# Search over pressure for a target density in Ba3Ti2SnO9 (P4/mmm)

Calculations with PBE in GPAW 26.7.0 determine at which pressure the density of Ba3Ti2SnO9 (P4/mmm) comes to 6.57 g/cm³ within 0.03 g/cm³. The available settings are limited to 0, 4, 8 and 16 GPa.

A first run at 0 GPa gives a value of 6.28 g/cm³. So far the result is too low. From physics, pressure raises the density. This points to 8 GPa, and the run gives 6.58 g/cm³. With 6.58 g/cm³ at 8 GPa, the target of 6.57 g/cm³ is met. Interpolating between the runs, we estimate that exactly 6.57 g/cm³ is reached at about 7.73 GPa.